Which of 12 crystals of space group P-6m2 that contain silver has a maximum zone-centre phonon frequency without LO shift of 284 cm⁻¹, within 20 cm⁻¹? The maximum zone-centre phonon frequency without LO shift is calculated with PBEsol in the unnamed plane-wave code, one candidate at a time.

Candidates, with their mean atomic mass as already known:

| candidate | mean atomic mass (u) |
|---|---|
| TiAl2Ag | 52.4 |
| AlCu2Ag | 65.5 |
| AgSn3 | 116.0 |
| Ba2Ag2BiP | 121.7 |
| Al3Ag | 47.2 |
| Ag3Rh | 106.6 |
| Ag2AuPd | 129.8 |
| Ba2Ag2AsP | 99.4 |
| AgHgN | 107.5 |
| Ba2Ag2SbP | 107.2 |
| TiGa2Ag | 73.8 |
| Sc2AgAuO4 | 57.3 |

The search is guided by earlier results for crystals of space group P-6m2 that contain silver, in which a higher mean atomic mass mostly came with a lower maximum zone-centre phonon frequency without LO shift.

Run 1: Ba2Ag2SbP, with a maximum zone-centre phonon frequency without LO shift of 182 cm⁻¹.

Too low. A crystal with a lower mean atomic mass is chosen, TiGa2Ag (73.8 u), and gives 277 cm⁻¹.

The crystal meets the criterion, so no further candidate is needed. Total: two runs.